## A search among crystals of space group C2/m for a chosen Fermi velocity

Goal: a Fermi velocity of 3.446 ×10⁵ m/s, to within 0.050 ×10⁵ m/s. The candidates are 9 crystals of space group C2/m. r2SCAN calculations in the unnamed code are run for one at a time. Structure relaxation was done separately, with PBEsol. The table lists the known mean atomic mass of each candidate:

```
candidate  mean atomic mass (u)
AlCo                      42.96
FePd                      81.13
CoPd2Rh                   93.67
CoRhIr2                  136.57
CoRh                      80.92
NiPd                      82.56
IrRu                     146.64
CoPt2Rh                  138.00
Co2NF                     37.72
```

A rule from earlier results applies to crystals of space group C2/m. Those with a higher mean atomic mass mostly have a higher Fermi velocity. So the mean atomic mass guides the choice.

We start with Co2NF. The result is 2.255 ×10⁵ m/s.

This falls short. A higher mean atomic mass should help, so CoRh is tried. Its mean atomic mass is 80.92 u, its result 3.632 ×10⁵ m/s.

The value is above the target. Next is AlCo, with a lower mean atomic mass of 42.96 u. It gives 2.981 ×10⁵ m/s.

Summary of the search: three runs in total, and no crystal found. Judging by the results and the guiding rule, the wanted mean atomic mass lies between 42.96 u and 80.92 u. No untried candidate has a value in this interval. Nearest was CoRh, with 3.632 ×10⁵ m/s.